At what strain along [0001] under uniaxial stress does the volume per atom of MgZn3O4 (P3m1) come to 11.811 Å³, within 0.007 Å³? I answered this with rigid-ion Morse calculations in LAMMPS. For this part of the report, the only settings that could be modelled were -2, -1, 0, +1 and +2 %.

The first run, at 0 %, gives 11.735 Å³.

It is known that stretching a crystal usually gives it more volume. As the result up to this point was too low, this pointed towards +2 %, which gave 11.809 Å³.

The result is within the tolerance of the target, so the search finished after two runs.